# Finding the thickness of a film with (010) faces at which WSiGe (Cmmm) reaches a target density of states near the Fermi level

Which thickness of a film with (010) faces gives WSiGe (Cmmm) a density of states near the Fermi level of 0.43 states/eV per atom, within 0.01 states/eV per atom? Runs with RPBE in VASP 6.6.1 are carried out until this is settled. The calculations use structures that had previously been relaxed with LDA. Only the settings 4, 8, 11.9 and 15.9 Å can be used in the calculations.

We begin at 15.9 Å and obtain 0.36 states/eV per atom. An extreme setting was tried first. Its result falls short of the target, which leaves settings on one side only. Next: 8 Å, with 0.45 states/eV per atom. The target lies between the results at 8 Å and 15.9 Å, so the next run is made at 11.9 Å, between them. It gives 0.43 states/eV per atom. This result lies within the tolerance of the target, and the search ends here.